At what share of Se replaced by S is the mean nearest-neighbour distance of Ga2TeSe (single layer) equal to 2.4364 Å, within 0.0030 Å? We answer with LDA runs in SIESTA 5.4.2. Only the settings 0, 33.3, 66.7 and 100 % can be used for runs.

Start at 33.3 %: the result is 2.4556 Å. One run above the target fixes no direction, so a second is made at 0 %, giving 2.4773 Å.

The last two runs, joined by a straight line, meet the target at about 63 %. At 66.7 %, the nearest setting, the result is 2.4356 Å. Close enough to 2.4364 Å, within the tolerance. Done.